Target: a volume per atom of 16.7 Å³, within 0.3 Å³. Candidates: 9 crystals that contain oxygen. Method: PBE+D3(BJ) in GPAW, one candidate at a time.

Candidates and their known mean atomic mass:

| candidate | mean atomic mass (u) |
|---|---|
| Be4TeO7 (F-43m) | 22.97 |
| SnO (P4/nmm) | 67.35 |
| Ge2CO2 (I-4m2) | 37.85 |
| CoO2 (CdI2 type) | 30.31 |
| Mn5SbO12 (C2/m) | 32.69 |
| SrSnO2 (P4mm) | 59.58 |
| TiAlO3 (P3m1) | 24.57 |
| Ba2H3NO6 (P-62m) | 32.31 |
| Sb4TeSeO4 (C2/m) | 75.76 |

Earlier results for crystals that contain oxygen show that those with a higher mean atomic mass mostly have a larger volume per atom. This guides the choice.

We start with Be4TeO7. It gives 9.2 Å³. This is too low. So a crystal with a higher mean atomic mass is next: SnO, with 67.35 u. It gives 17.3 Å³. Linear estimate: a mean atomic mass of about 64.06 u. Nearest remaining candidate: SrSnO2 (59.58 u). Result: 16.8 Å³. The search is complete. This is the crystal it was looking for.